## Finding the biaxial strain in its plane at which WMoSe4 (single layer) reaches a given band gap

We want to find the biaxial strain in its plane that brings the band gap of WMoSe4 (single layer) to 1.295 eV, with a tolerance of 0.030 eV, using GFN1-xTB calculations in tblite. Only the settings 0, +1, +2 and +3 % are open to calculation, so the search proceeds over this list alone.

The first run, at 0 %, gives 1.642 eV. The value from the first run, made at an extreme setting, is too high. Because no setting lies further out on that side, the search must turn toward the others, and the next run, with +1 %, gives 1.517 eV.

From a linear estimate through the last two runs, the target should lie near +2.8 %. The closest setting on offer is +3 %, which gives 1.232 eV. The results at +1 % and +3 % bracket the target, so we choose +2 % between them. This gives 1.399 eV. The settings +2 % and +3 % are neighbours among those available, and the target of 1.295 eV lies between their results, yet neither result falls within the tolerance. The closer of the two is +3 %, with 1.232 eV. A straight line drawn between the two results would reach the target at about +2.6 %.

All of the runs described above appear in the following table, kept in their original order.

```
strain (%)  band gap (eV)
0                   1.642
1                   1.517
3                   1.232
2                   1.399
```